# Finding a crystal of the right minimum direct gap among crystals that contain tungsten

Using r2SCAN in VASP 6.6.1, we calculate the minimum direct gap of 9 crystals that contain tungsten one at a time until one reaches 1.60 eV, within 0.03 eV. The calculations use crystal structures that had already been relaxed with another method, r2SCAN+rVV10. Each candidate's mean atomic mass is known already. These values are listed below.

| candidate | structure | mean atomic mass (u) |
|---|---|---|
| WMo3Te8 | Pmm2 | 124 |
| WMo3S8 | Pmm2 | 61 |
| W3Te5S | Cm | 136 |
| WMoTe4 | Cmm2 | 132 |
| WSe2 | P6_3/mmc | 114 |
| WS2 | P6_3/mmc | 83 |
| WMo3Se8 | Pmm2 | 92 |
| WTe2 | P6_3/mmc | 146 |
| W2Te2SeS | P3m1 | 122 |

Among crystals that contain tungsten, a higher mean atomic mass has mostly gone together with a smaller minimum direct gap in earlier results. This trend, which we apply only within crystals that contain tungsten, guides our choice. For the first candidate, W3Te5S, the calculation gives 1.14 eV. Since the result is below the target, we turn to a crystal with a lower mean atomic mass, namely WSe2 (114 u). It gives 1.59 eV. This is the crystal we were looking for, so the search ends here after two runs.